Which of 17 crystals that contain arsenic has a band gap of 1.306 eV, within 0.100 eV? The band gap is calculated with HSEsol in VASP, one candidate at a time. The geometries come from a prior relaxation with r2SCAN.

The mean atomic mass of each candidate, known beforehand, is listed here.

```
candidate    structure  mean atomic mass (u)
Al5GaAs3P3        P3m1                  43.5
CoAsS            P2_13                  55.3
MgCd5As4         P-42m                  88.6
Ga2In4As3P3       P3m1                  76.4
Al2InAs2P         P3m1                  58.3
Sc4AsP3          Pm-3m                  43.5
Cu2As2O7          C2/m                  35.4
In2AsN           P-4m2                  79.6
CaFeAsF         P4/nmm                  47.5
SiSbAsO7          P6_3                  33.7
In3SbAs2            Cm                 102.7
ZnSnAs2          I-42d                  83.5
Ga2In2AsP3        Amm2                  67.1
LuZnCuAs2         P3m1                  90.7
GaIn2As3          Imm2                  87.4
In5As4P             Cm                  90.5
B3SbAs2           Imm2                  50.7
```

The search draws on a trend seen earlier for crystals that contain arsenic: a higher mean atomic mass mostly comes with a smaller band gap.

The search begins with B3SbAs2, which gives 1.421 eV. Above target, so the search moves to CoAsS, with a higher mean atomic mass (55.3 u), and obtains 1.678 eV. Contrary to the rule of thumb, CoAsS lies further from the target than the previous candidate. The mean atomic mass evidently does not decide the outcome alone, and the search goes on. To bring the value down, Al2InAs2P is chosen for its higher mean atomic mass of 58.3 u. It yields 2.064 eV. For Al2InAs2P, the rule of thumb fails: the result moved away from the target. The mean atomic mass alone does not settle the matter, so the search goes on. Since the value is above the target, the next candidate has a higher mean atomic mass: Ga2In4As3P3 at 76.4 u, giving 0.691 eV. The last two results, on a straight line, place the target near a mean atomic mass of 68.3 u. We take Ga2In2AsP3, the closest of the rest at 67.1 u, and obtain 1.351 eV. This crystal fits the requirement within the tolerance, which completes the search after five runs.